Screening crystals of space group Pmmm for a wanted mean nearest-neighbour distance

Using PET-MAD-S 1.6 in UPET 0.3.1, we calculate the mean nearest-neighbour distance of 14 crystals of space group Pmmm one by one until one comes within 0.040 Å of 2.120 Å. Known mean atomic mass of the candidates:

| candidate | mean atomic mass (u) |
|---|---|
| ScVH2 | 24.5 |
| Hg4SeS3 | 122.2 |
| ZrTa3C4 | 85.3 |
| CsPbIBr2 | 125.4 |
| HfTi3Si4 | 54.3 |
| ZrHf3Si4 | 92.4 |
| YGa3N4 | 44.3 |
| HfTi2NbSi4 | 59.9 |
| Nb3AgPtW3 | 141.6 |
| ZrHfGe2 | 103.7 |
| Ga3Cd5 | 96.4 |
| Ru3Mo | 99.8 |
| CsKCa2As2 | 67.0 |
| NbVSi2 | 50.0 |

For crystals of space group Pmmm, earlier results suggest that the mean atomic mass and the mean nearest-neighbour distance tend to rise together: a higher mean atomic mass mostly means a larger mean nearest-neighbour distance. That guides which candidate to try.

We start with ZrHf3Si4, which gives 2.692 Å.

That is too high. The next candidate, YGa3N4, has a lower mean atomic mass (44.3 u) and gives 2.137 Å.

This crystal meets the target of 2.120 Å within the tolerance, and the search ends.